We search for the biaxial strain in the (100) plane that brings the strain normal to the plane of Ge3Sb2Te3S3 (Cm) to -0.406 % within 0.100 %, using SevenNet-l3i5 in SevenNet 0.13.0. The setup permits calculations at -1.5, -0.75, +0.75 and +1.5 % and at no other settings.

At +1.5 %, the first run yields -0.914 %. The current result is too low, and a crystal that is stretched in a plane usually gets thinner across it. The search therefore tries -0.75 % next and obtains 0.494 %. From the last two runs, a linear estimate gives about +0.69 %. The closest setting is +0.75 %, and it gives -0.461 %. That meets the target of -0.406 % within the tolerance, and the search stops.